Question: at which strain along [010] under uniaxial stress does the uniaxial stress of ZrTi2PdSi4 (Pm) reach −2.043 GPa, within 0.500 GPa? We answer this with PET-MAD-S 1.6 calculations in UPET. Runs are only possible at -3, -1.5, +1.5 and +3 %.

At +1.5 %, the first calculation gives 2.287 GPa.

The search stands at a value that is too high. It is known that more stretching needs more tensile stress. Following that, the next setting is −3 %. It gives −4.769 GPa.

A straight line through the last two points hits the target near −1.3 %. Running at −1.5 %, the closest setting, gives −2.335 GPa.

The result falls within the tolerance. The search is done, with three runs in total.